Goal: among 14 films with (110) faces, find one with an ionisation energy of 6.071 eV within 0.200 eV. The ionisation energy is computed with PBEsol in Quantum ESPRESSO for one candidate after another.

I collected the mean nearest-neighbour distance of the candidates from earlier calculations in the following table.

| candidate | crystal structure | film | mean nearest-neighbour distance (Å) |
|---|---|---|---|
| CdS(110) | zinc blende | 8.3 Å | 2.471 |
| TiO2(110) | I4_1/amd | 6.7 Å | 1.842 |
| NaAgO(110) | half-Heusler | 3.9 Å | 2.095 |
| InN(110) | zinc blende | 14.1 Å | 2.125 |
| Y2ScInN4(110) | P4mm | 9.5 Å | 2.259 |
| HgS(110) | zinc blende | 10.4 Å | 2.496 |
| ZrO2(110) | I4_1/amd | 8.5 Å | 1.984 |
| LiCl(110) | rock salt | 14.3 Å | 2.437 |
| SiGeO4(110) | I4_1md | 4.3 Å | 1.743 |
| NbCoO4(110) | C2/m | 7.2 Å | 1.843 |
| Cs2InAgF6(110) | Fm-3m | 12.7 Å | 2.298 |
| CsKSiF6(110) | F-43m | 9.1 Å | 1.964 |
| Sn4PbSe5(110) | I4/mmm | 12.0 Å | 2.802 |
| MgV2O6(110) | C2/m | 6.5 Å | 1.714 |

Earlier results for films with (110) faces show that those with a larger mean nearest-neighbour distance mostly have a lower ionisation energy. This relation guides the choice among the candidates.

First run: SiGeO4(110), giving 8.682 eV. That is too high, so the next candidate should have a larger mean nearest-neighbour distance. I chose Cs2InAgF6(110), whose mean nearest-neighbour distance is 2.298 Å. It gives 6.022 eV. This crystal meets the criterion, so I stopped after two runs.